Among 11 crystals of three elements, the aim is to find one with a formation energy of -1.99 eV/atom, within 0.10 eV/atom, by calculating the formation energy with LAK in VASP for one candidate after another. The mean nearest-neighbour distance of each candidate is known from earlier calculations and is listed below.

\begin{tabular}{lrr}
\hline
candidate & structure & mean nearest-neighbour distance (Å) \\
\hline
LaFeO3 & cubic perovskite & 2.1416 \\
LiInO2 & R-3m & 2.2227 \\
TiSiO4 & P-42\_1m & 1.8060 \\
Sc6AsN5 & P31m & 2.1559 \\
B2PN & P-4m2 & 1.7492 \\
V2WC3 & P-62c & 2.1519 \\
Ga4Sb3P & P-43m & 2.5598 \\
TaW2Mo & F-43m & 2.7910 \\
TiTaC2 & P4/mmm & 2.2126 \\
HfPbO3 & R3m & 2.1158 \\
MgGeP2 & I-42d & 2.4044 \\
\hline
\end{tabular}

Since earlier results for crystals of three elements show a larger mean nearest-neighbour distance mostly going with a higher formation energy, the candidates are chosen accordingly.

Calculated first, MgGeP2 gives -0.42 eV/atom. With the result above the target, HfPbO3 is chosen for its smaller mean nearest-neighbour distance of 2.1158 Å. It gives -2.96 eV/atom. On a straight line through the two latest results, the target lies near a mean nearest-neighbour distance of 2.2260 Å. Among the remaining candidates, LiInO2 (2.2227 Å) is closest and yields -2.03 eV/atom. Since this is within the tolerance of the target value, this crystal is the one that was looked for, found after three runs.